Picking a crystal by maximum atomic spin moment from among films that contain gold

The question here is which of 12 films that contain gold has a maximum atomic spin moment of 2.7 μB, within 0.1 μB. We calculate the maximum atomic spin moment one candidate at a time with PBE in GPAW 26.7.0.

From earlier calculations, we already know the mean nearest-neighbour distance of each candidate:

```
candidate         crystal structure                     film  mean nearest-neighbour distance (Å)
Ni2Au5Pd3(11-20)                  –   7 Å, Ni at the surface                               2.6569
Ti2Cu5Au3(110)                    –  10 Å, Ti at the surface                               2.6741
Fe2CuAuP2(001)                    –    8 Å, P at the surface                               2.7058
Fe2CuAuBi2(001)               P-4m2                   22.7 Å                               2.7187
FeAuSe2(11-20)                  R3m                    4.1 Å                               2.4272
Fe2Au(111)                        –   7 Å, Fe at the surface                               2.7628
Ni3Au2(111)                       –  10 Å, Au at the surface                               2.4751
Fe2Au3(001)                       –  10 Å, Fe at the surface                               2.7443
MnAlAu2(110)                Heusler                    6.8 Å                               2.7615
Mg2MnAu(0001)                     –   8 Å, Mn at the surface                               2.7076
CrAu4(110)                     I4/m                   13.9 Å                               2.8367
Fe2CuAuSb2(001)                   –   8 Å, Sb at the surface                               2.7072
```

Among films that contain gold, earlier results show that a larger mean nearest-neighbour distance mostly comes with a larger maximum atomic spin moment. This guides which candidate we try next.

Starting with CrAu4(110), the maximum atomic spin moment is 3.4 μB.

The result exceeds the target. The next choice, Fe2Au(111), has a smaller mean nearest-neighbour distance of 2.7628 Å and gives 3.0 μB.

The result exceeds the target, so a smaller mean nearest-neighbour distance is needed. Fe2Au3(001) has 2.7443 Å and gives 3.0 μB.

Too high. Fe2CuAuBi2(001), whose mean nearest-neighbour distance is 2.7187 Å, is smaller in mean nearest-neighbour distance and gives 2.7 μB.

This is the crystal we were looking for, so the search ends here.